The aim was to find the share of S replaced by Se at which the lattice parameter a of TaSN (P4/nmm) reached 3.575 Å, within 0.004 Å. This was determined by calculations with PBEsol in VASP. Calculations could be carried out only at 0, 25, 50, 75 and 100 %.

The first run, at 0 %, gave 3.536 Å. At the outermost setting, the first run had returned a value below the target. The search continued on the one remaining side with 50 %, which gave 3.574 Å. The result lay within the tolerance around the target of 3.575 Å, so no further run was made.